Calculations with PBEsol in FLEUR determine the biaxial strain in the (110) plane that brings the Fermi velocity of CoN (zinc blende) to 4.987 ×10⁵ m/s within 0.002 ×10⁵ m/s. Geometries come from a relaxation with r2SCAN. Calculations can be run at -2, -1, 0, +1 and +2 % and at no other settings.

At 0 % the value is 4.979 ×10⁵ m/s. The value is too low, and the direction is not yet known. A second run at -1 % gives 4.980 ×10⁵ m/s.

The step helped but not enough. Continuing to -2 % gives 4.986 ×10⁵ m/s. The search is complete after three runs, as this result lies within tolerance.

Runs in chronological order:

```
strain (%)  mean Fermi velocity (×10⁵ m/s)
0                                    4.979
-1                                   4.980
-2                                   4.986
```